**Screening of crystals that contain ruthenium by maximum zone-centre phonon frequency without LO shift**

A search was made among 10 crystals that contain ruthenium for a maximum zone-centre phonon frequency without LO shift of 379 cm⁻¹, within 9 cm⁻¹, with each candidate calculated in turn using PET-OMAD-S in UPET 0.3.1.

Earlier calculations had already provided the mean nearest-neighbour distance for each candidate, as shown below.

| candidate | structure | mean nearest-neighbour distance (Å) |
|---|---|---|
| Ru3O | P-31c | 2.23 |
| TiTaNbRu3 | Amm2 | 2.66 |
| TaAlCoRu | P4mm | 2.58 |
| TaNbRuW | F-43m | 2.74 |
| Zr3Ru2WSi3 | Amm2 | 2.57 |
| RhRu | P-3m1 | 2.62 |
| TiAl2Ru | F-43m | 2.65 |
| Ru2SiGe | Pmn2_1 | 2.45 |
| TaNbRu2 | Heusler | 2.72 |
| TaRu | CsCl type | 2.72 |

Among crystals that contain ruthenium, a larger mean nearest-neighbour distance had been found mostly to go with a lower maximum zone-centre phonon frequency without LO shift in earlier results. The search made use of this trend.

The first calculation, for RhRu, yielded 265 cm⁻¹.

As the value fell short of the target, the next candidate was Ru2SiGe, whose mean nearest-neighbour distance was smaller at 2.45 Å. The result was 398 cm⁻¹.

As the value exceeded the target, the next candidate was Zr3Ru2WSi3, whose mean nearest-neighbour distance was larger at 2.57 Å. The result was 411 cm⁻¹.

The result for Zr3Ru2WSi3 moved away from the target, contrary to the rule of thumb, which showed that the mean nearest-neighbour distance was not the only factor. Being too high, the result led to the choice of TaAlCoRu, a crystal with a larger mean nearest-neighbour distance of 2.58 Å, which yielded 379 cm⁻¹.

The crystal was therefore the one sought, and the search concluded.